Searching films that contain tellurium for a given ionisation energy

This entry searches 11 films that contain tellurium for one with an ionisation energy of 5.030 eV, within 0.040 eV. Each candidate is calculated in turn with SCAN in VASP. The structures used here come from an earlier relaxation with PBEsol.

From earlier calculations, the candidates have the following values of band gap.

| candidate | crystal structure | film | band gap (eV) |
|---|---|---|---|
| CdTe(11-20) | wurtzite | 9.2 Å | 1.962 |
| TaAlTeO3(001) | – | 10 Å, Te at the surface | 0.232 |
| LiBiTeSe(100) | Pmn2_1 | 4.5 Å | 1.380 |
| Zn2Te3O8(001) | C2/c | 5.8 Å | 3.680 |
| GeTe(11-20) | R3m | 6.2 Å | 0.461 |
| ZnTe(110) | zinc blende | 10.7 Å | 2.029 |
| Ge3TeSeS(010) | Cm | 7.9 Å | 0.869 |
| NaSbTeSe(11-20) | R3m | 4.2 Å | 1.765 |
| HgTe(110) | – | 12 Å, Te at the surface | 0.356 |
| PbTe(001) | rock salt | 19.3 Å | 1.071 |
| GeSn2Te2Se(11-20) | P3m1 | 8.5 Å | 0.648 |

Earlier results for films that contain tellurium show that those with a larger band gap mostly have a higher ionisation energy, which helps guide the choice.

The search starts with ZnTe(110), which gives 5.317 eV. To bring the value down, a crystal with a smaller band gap is needed. LiBiTeSe(100), with a band gap of 1.380 eV, gives 5.041 eV. So this is the crystal in question, and the search stops after two runs.